At which biaxial strain in the (0001) plane would the volume per atom of CdZnS2 (R3m) come to 22.95 Å³, within 0.04 Å³? We answered this with optB88-vdW runs in SIESTA. The available runs covered -3, -2, -1 and 0 % and no other settings.

Starting at 0 %, we obtained 23.22 Å³. The value was too high. Since stretching a crystal usually gives it more volume, the next run used -2 %, which gave 22.64 Å³. From a straight line through the last two points, the target lay at about -0.9 %. The run at -1 %, the nearest setting, gave 22.94 Å³. This was within the tolerance, and the search ended after three runs.

The table below lists all runs described above, in the order in which they were made.

| strain (%) | volume per atom (Å³) |
|---|---|
| 0 | 23.22 |
| -2 | 22.64 |
| -1 | 22.94 |